We look for the pressure that brings the volume per atom of ScB2 (P6/mmm) to 9.805 Å³ (tolerance 0.010 Å³), calculating with PBEsol in CP2K 2026.2. Keep in mind that runs are restricted to 0, 1.5, 3 and 6 GPa.

We start at 0 GPa and get 9.840 Å³. So far the result is too high. We know that pressure lowers the volume per atom. That points to 3 GPa, which gives 9.695 Å³. The results at 0 GPa and 3 GPa lie on either side of the target. A run at 1.5 GPa, between the two, gives 9.766 Å³. No available setting hits 9.805 Å³. It lies between the results of the neighbouring settings 0 GPa and 1.5 GPa, and both miss the tolerance. Closest is 0 GPa at 9.840 Å³. By linear interpolation, the target would be reached at about 0.7 GPa.